At which biaxial strain in the (100) plane does the band gap of YScIn2N4 (Cm) reach 1.03 eV, within 0.02 eV? This is answered with PBEsol calculations in FLEUR. All calculations start from structures relaxed with r2SCAN. The accessible settings are limited to -2, -1, 0, +1 and +2 %, and no intermediate values can be run.

Starting at 0 %, the result is 1.12 eV. The result lies above the target, but one run cannot tell which way to move. At −2 %, the second run gives 1.24 eV. Wrong direction. At +1 %, on the other side, the result is 1.03 eV. The search is complete, since this value is within the tolerance.

In order of execution, the runs discussed so far are summarized below.

| strain (%) | band gap (eV) |
|---|---|
| 0 | 1.12 |
| −2 | 1.24 |
| 1 | 1.03 |